### Hunting for a particular effective electron mass among crystals of four elements

Which of 8 crystals of four elements has an effective electron mass of 0.26 mₑ, to within 0.01 mₑ? To find out, the effective electron mass is calculated for one candidate at a time with PBE in the unnamed code.

Earlier calculations already give the band gap of each candidate, as the table below shows.

| candidate | structure | band gap (eV) |
|---|---|---|
| BaCaCl2F2 | Imma | 5.553 |
| LuAlGa2O6 | R3 | 3.221 |
| MgZn2HgTe4 | P-4m2 | 0.653 |
| SrY4PbO8 | Amm2 | 2.943 |
| TaAlGe2O6 | P4/mmm | 1.270 |
| Sr2ZrHfO6 | P4/mmm | 3.454 |
| Cs2Pb2I5Br | I4/mmm | 1.502 |
| In2SiGeO7 | Cm | 2.256 |

Among crystals of four elements, a larger band gap has usually gone hand in hand with a larger effective electron mass. That pattern steers the search.

For LuAlGa2O6, the first crystal calculated, the effective electron mass is 0.30 mₑ. Since the value is above the target, a crystal with a smaller band gap comes next. SrY4PbO8, whose band gap is 2.943 eV, yields 0.83 mₑ. The result for SrY4PbO8 is further from the target than before, against the rule of thumb, which means the band gap does not tell the whole story. The search goes on regardless. To bring the value down, the next choice has a smaller band gap: MgZn2HgTe4, at 0.653 eV, giving 0.07 mₑ. Joining the last two results with a straight line gives a band gap of about 1.226 eV for the target, and among the remaining crystals TaAlGe2O6 (1.270 eV) lies nearest. Its result is 0.26 mₑ. That settles it: this is the crystal that meets the target of 0.26 mₑ.